### Tuning the density of ZrSnS4 (Imma) through the share of Zr replaced by Hf

The task is to find the share of Zr replaced by Hf at which ZrSnS4 (Imma) has a density of 4.017 g/cm³, within 0.060 g/cm³. Calculations with PBEsol, run in VASP, provide the answer. The available runs cover 0, 25, 50, 75 and 100 % and nothing in between.

The first run, at 50 %, gives 4.602 g/cm³. To see which way the value moves after a first result that is too high, we add a run at 100 % and obtain 5.166 g/cm³. The last change was in the wrong direction. A run at 0 %, on the other side, yields 4.048 g/cm³. This result falls inside the tolerance, and the search stops here.